At which biaxial strain in the (001) plane does the band gap of Mg2SiSnN4 (I-4) come to 2.173 eV, within 0.009 eV? I used PBEsol calculations in VASP 6.6.1 to find out. My runs can be set up at -3, -2, -1 and 0 % and nowhere else.

My first run was at 0 %, and the result is 2.100 eV. At the extreme setting used first, the result was too low. I therefore turned to the remaining side and ran -2 %, which gives 2.190 eV. Since the target falls between the results at -2 % and 0 %, the next run was at -1 %, between the two. The result is 2.145 eV. Neither -2 % nor -1 % gives a result within the tolerance, although 2.173 eV lies between the two, and no setting lies between them. I report -2 % as the closest, at 2.190 eV. A straight line through both results meets 2.173 eV at about -1.6 %.

For reference, I give every run in the table below, in the order of calculation.

| strain (%) | band gap (eV) |
|---|---|
| 0 | 2.100 |
| -2 | 2.190 |
| -1 | 2.145 |